We asked at which pressure the bulk modulus of ZnSe (zinc blende) reaches 66.91 GPa, to within 0.70 GPa, and answered this with PET-OMAD-S calculations in UPET. Runs could be performed only at 0, 1, 2 and 3 GPa.

At 0 GPa, the first calculation yields 62.37 GPa. Because the first run was made at an extreme setting and its value came out too low, the search can move in one direction only. With 1 GPa, the result is 66.89 GPa. This is within the tolerance, so the search is complete.